The aim is to find which of 10 crystals of two elements has a Young's modulus of 131.22 GPa, within 10.00 GPa. The Young's modulus is calculated for one candidate at a time with r2SCAN+D3(BJ)-ATM in the unnamed code.

The mean nearest-neighbour distance of each candidate, known from earlier calculations, is listed in the following table.

| candidate | mean nearest-neighbour distance (Å) |
|---|---|
| InSe (R3m) | 2.645 |
| InP (zinc blende) | 2.548 |
| GaSe (P6_3/mmc) | 2.445 |
| GaTe (P6_3/mmc) | 2.546 |
| AlP (wurtzite) | 2.362 |
| ZrC (rock salt) | 2.350 |
| SiSn (NiAs type) | 2.814 |
| IrO2 (rutile) | 1.955 |
| GaS (NiAs type) | 2.616 |
| SiSn (wurtzite) | 2.592 |

For crystals of two elements, a larger mean nearest-neighbour distance has in earlier results usually been accompanied by a lower Young's modulus. The next candidate was selected accordingly.

The first candidate is InSe, with a calculated Young's modulus of 36.60 GPa.

To raise the result, a candidate with a smaller mean nearest-neighbour distance is selected: GaSe (2.445 Å), giving 46.47 GPa.

The value falls short of the target. The next candidate therefore has a smaller mean nearest-neighbour distance: AlP, at 2.362 Å, which gives 127.22 GPa.

This crystal is therefore the one sought.